### Screening crystals that contain tin for one particular mean nearest-neighbour distance

Which of 14 crystals that contain tin has a mean nearest-neighbour distance of 2.739 Å, within 0.040 Å? The mean nearest-neighbour distance is calculated with PET-MAD-S 1.6 in UPET, one candidate at a time.

Before any calculation, the mean atomic mass of every candidate is at hand:

<table>
<tr><th>candidate</th><th>mean atomic mass (u)</th></tr>
<tr><td>HfSnO4 (P2_12_12)</td><td>60.20</td></tr>
<tr><td>Ge2SnPb3C2 (R3m)</td><td>113.70</td></tr>
<tr><td>MgCdGeSnO6 (R3)</td><td>42.40</td></tr>
<tr><td>ZnSnSbAs (R3m)</td><td>95.19</td></tr>
<tr><td>Na2SnAs2 (Ibam)</td><td>62.91</td></tr>
<tr><td>Li3Cd3Ag6Sn4 (Cm)</td><td>92.51</td></tr>
<tr><td>HfSn5C6 (P31m)</td><td>70.34</td></tr>
<tr><td>Ge7SnPb4 (Cm)</td><td>121.33</td></tr>
<tr><td>Li5Sn7 (I4mm)</td><td>72.14</td></tr>
<tr><td>SnO2 (P3_121)</td><td>50.24</td></tr>
<tr><td>Ta3Sn (Pm-3n)</td><td>165.39</td></tr>
<tr><td>Nb2VSn (Ama2)</td><td>88.87</td></tr>
<tr><td>ZrTi2Sn2Pb2 (Fmmm)</td><td>119.83</td></tr>
<tr><td>Ge2Sn (P3m1)</td><td>87.99</td></tr>
</table>

The choice of candidates draws on a trend seen in crystals that contain tin. There, a higher mean atomic mass mostly goes with a larger mean nearest-neighbour distance.

The search opens with Ge7SnPb4. Its mean nearest-neighbour distance is 2.631 Å.

The result is too low. The next pick is Ta3Sn, with a higher mean atomic mass of 165.39 u. It returns 2.719 Å.

It lies within the tolerance, so this is the crystal that was sought. The search took two runs.